Search over biaxial strain in the (001) plane for a chosen volume per atom of MgAgSb (half-Heusler)

Goal: a volume per atom of 22.589 Å³ for MgAgSb (half-Heusler), within 0.020 Å³, by adjusting the biaxial strain in the (001) plane. All runs use PBEsol in VASP. Runs are possible at -1.2, 0, +1.2 and +2.4 %, and at no settings outside this list.

The first run, at +1.2 %, gives 22.756 Å³. At this point the result was too high. It is known that stretching a crystal usually gives it more volume, so the next run used -1.2 % and gave 22.420 Å³. Drawing a straight line through the last two points, I expect the target at about 0.0 %. The run at 0 %, the nearest setting, gives 22.582 Å³. With that, the target is met and no further runs are needed.

For reference, here are all the runs from this workflow in the order in which they were carried out.

```
strain (%),volume per atom (Å³)
1.2,22.756
-1.2,22.420
0,22.582
```